Tuning the mean nearest-neighbour distance of Al5GaN6 (P31m) through the strain along [0001] under uniaxial stress

We look for the strain along [0001] under uniaxial stress that brings the mean nearest-neighbour distance of Al5GaN6 (P31m) to 1.901 Å (tolerance 0.001 Å), calculating with PET-OMat-S in UPET. Only a fixed set of settings can be run here: -4.5, -3, -1.5 and 0 %.

A first run at 0 % comes out at 1.906 Å.

The value so far is too high. Since stretching a crystal usually moves its atoms apart, the next setting to try is -1.5 %. It gives 1.901 Å. That matches 1.901 Å within the tolerance, so no more runs are needed.